# Which of the crystals of two elements comes closest to a target elastic constant C11?

We look for a crystal with an elastic constant C11 of 111 GPa, give or take 10 GPa, among 13 crystals of two elements. The calculations use r2SCAN in the unnamed code and are done for one candidate at a time.

Before the search, we gather the mean nearest-neighbour distance of each candidate from earlier calculations into a table.

```
candidate    structure  mean nearest-neighbour distance (Å)
CdAu         CsCl type                                2.904
RhSi             P2_13                                2.480
AgSn2         fluorite                                2.915
WP             WC type                                2.457
TiC        zinc blende                                2.043
LaAl         CsCl type                                3.301
TiMo2           I4/mmm                                2.694
Cu4W              I4/m                                2.496
Al2Pt           I4/mmm                                2.586
YCd3             Fm-3m                                3.087
Ni2Ir7           P-31m                                2.632
NbGe2           P6_222                                2.669
CoGe         CsCl type                                2.508
```

Earlier calculations on crystals of two elements show that the elastic constant C11 mostly decreases as the mean nearest-neighbour distance increases. This rule, which we apply only to crystals of two elements, guides the choice.

Starting with Cu4W, we find an elastic constant C11 of 261 GPa.

The result is above the target. The next candidate should have a larger mean nearest-neighbour distance, so we take TiMo2 (2.694 Å) and obtain 410 GPa.

Here the guide fails, since TiMo2 moved away from the target. The mean nearest-neighbour distance is only part of the story, so we keep searching. We are above the target, so we move to LaAl, with a larger mean nearest-neighbour distance of 3.301 Å. Its result is 71 GPa.

The linear estimate from the last two results is a mean nearest-neighbour distance of about 3.229 Å. We take YCd3, whose mean nearest-neighbour distance of 3.087 Å is nearest, and obtain 83 GPa.

This is too low, so we turn to a crystal with a smaller mean nearest-neighbour distance: AgSn2, with 2.915 Å. It gives 78 GPa.

The result for AgSn2 moved away from the target, against the rule of thumb. So the mean nearest-neighbour distance is not all that counts, and we continue. Since the value is too low, we look for a smaller mean nearest-neighbour distance. CdAu, at 2.904 Å, gives 105 GPa.

That matches the target of 111 GPa, and the search is complete.